**Search over biaxial strain in the (001) plane for the mean nearest-neighbour distance of Ru2Bi2O7 (Fd-3m)**

The biaxial strain in the (001) plane at which Ru2Bi2O7 (Fd-3m) has a mean nearest-neighbour distance of 2.0284 Å (tolerance 0.0006 Å) is determined from a series of LDA calculations with VASP 6.6.1. Calculations are available only at -1, -0.5, 0, +0.5 and +1 %.

At 0 %, the calculation yields 2.0312 Å. The result is too high. The next setting, -1 %, was taken on the side indicated by the fact that stretching a crystal usually moves its atoms apart. It gave 2.0248 Å. By a linear estimate from the two latest runs, the target lies at about -0.44 %. The run is made at -0.5 %, the nearest possible setting, and gives 2.0282 Å. The deviation from the target 2.0284 Å is within the tolerance, so the search stops here.